For NiB (Cmcm), we look for the biaxial strain in the (001) plane at which the mean nearest-neighbour distance equals 1.9419 Å within a tolerance of 0.0010 Å. The answer is found by running PBEsol calculations in the unnamed code at several settings. Runs can be carried out at 0, +1, +2 and +3 % and at no other settings.

The search begins at 0 %, where the result is 1.9342 Å. The result up to here was too low. Given that stretching a crystal usually moves its atoms apart, the appropriate next setting was +2 %, and it gave 1.9498 Å. According to a linear estimate based on the last two runs, the target is reached at about +1.0 %. The nearest available setting is +1 %, where the result is 1.9418 Å. That result lies close enough to the target of 1.9419 Å, and no further runs were needed.